Among 11 films with (010) faces that contain silicon, we look for one with a work function of 4.188 eV ± 0.060 eV. Candidates are calculated one by one with PBE in the unnamed code. Each candidate's mean nearest-neighbour distance, as found in earlier calculations, is given in the table.

```
candidate          crystal structure                     film  mean nearest-neighbour distance (Å)
Si5GeC2(010)                      Cm                    7.1 Å                               1.8927
Ti2SiC(010)                        –    7 Å, C at the surface                               2.0232
HfTiSi4(010)                    Amm2                    7.2 Å                               2.4982
Ba3Al2Si2(010)                  Immm                    5.1 Å                               2.8245
Ti5Al2Si3(010)                     –   9 Å, Al at the surface                               2.5093
HfVSi4(010)                     Amm2                    5.4 Å                               2.4971
CaZrSi2(010)                       –   8 Å, Ca at the surface                               2.6400
Zr3PtRuW2Si2(010)                  –  12 Å, Pt at the surface                               2.5949
Ni2SiGe(010)                  P2_1/m                    5.1 Å                               2.2788
Ti2SiGe(010)                    C2/m                    5.5 Å                               2.6369
Si3Ge4SnPbC(010)                  Cm                    5.8 Å                               2.2965
```

For films with (010) faces that contain silicon, a larger mean nearest-neighbour distance has mostly gone with a smaller work function in earlier results, and the choice follows this.

Si3Ge4SnPbC(010) is calculated first and gives 4.484 eV.

To lower the result, the next crystal has a larger mean nearest-neighbour distance: HfTiSi4(010), 2.4982 Å, giving 4.504 eV.

HfTiSi4(010) does not follow the guide, as its result moved away from the target. So more than mean nearest-neighbour distance matters, and the search continues. Since the value is too high, the next candidate has a larger mean nearest-neighbour distance: Zr3PtRuW2Si2(010), with 2.5949 Å. Result: 4.123 eV.

The result is below the target. A smaller mean nearest-neighbour distance is needed, so Ti5Al2Si3(010) (2.5093 Å) comes next and gives 4.207 eV.

This crystal meets the target 4.188 eV, and the search ends.